The aim was to find the share of Zn replaced by Mg that brings the volume per atom of ZnCN2 (I-42d) to 13.815 Å³, within 0.040 Å³. I calculated it with PBEsol in VASP. My runs can be set up at 0, 25, 50, 75 and 100 % and nowhere else.

The first run, at 50 %, gives 13.463 Å³. This is below the target. To learn which way to go, I made a second run at 100 % and obtained 13.819 Å³. I accepted this value, since it lies within the tolerance, and made no further runs.